Our question is which of 14 crystals that contain germanium has a formation energy of 0.4534 eV/atom, allowing a tolerance of 0.1000 eV/atom. We calculate the formation energy with SevenNet-l3i5 in SevenNet, one candidate after another.

The table below lists the volume per atom of all candidates, taken from calculations done earlier.

\begin{tabular}{lr}
\hline
candidate & volume per atom (Å³) \\
\hline
Pd4Si3Ge (Pm) & 15.5 \\
Co8Si7Ge (R3) & 11.1 \\
Li4GeS3O (Cmc2\_1) & 16.7 \\
TiGe4SnO12 (C2) & 13.7 \\
HfGeO4 (I4\_1/amd) & 11.8 \\
GeTe (rock salt) & 27.2 \\
GeSnTeSe (R3m) & 28.6 \\
TaGe3Sn4 (P3m1) & 29.6 \\
Zr2SiGeO8 (Cmmm) & 11.1 \\
CoPdGe2 (P2\_1) & 14.5 \\
Ti3CoPd2Ge3 (Amm2) & 15.1 \\
Si5Ge11 (Pm) & 22.7 \\
SrGeH2O4 (I-42d) & 11.7 \\
W3MoSi7Ge (Cm) & 13.9 \\
\hline
\end{tabular}

A helpful pattern comes from earlier results for crystals that contain germanium: when the volume per atom is larger, the formation energy is mostly higher too. We use this to decide where to look.

A first calculation for GeTe gives −0.0824 eV/atom. The result is too low. Following our rule, we turn to TaGe3Sn4, which has a larger volume per atom of 29.6 Å³, and obtain 0.3974 eV/atom. With this result we have found the crystal we were after, and no further calculations are needed. In total, the search for 0.4534 eV/atom took two runs.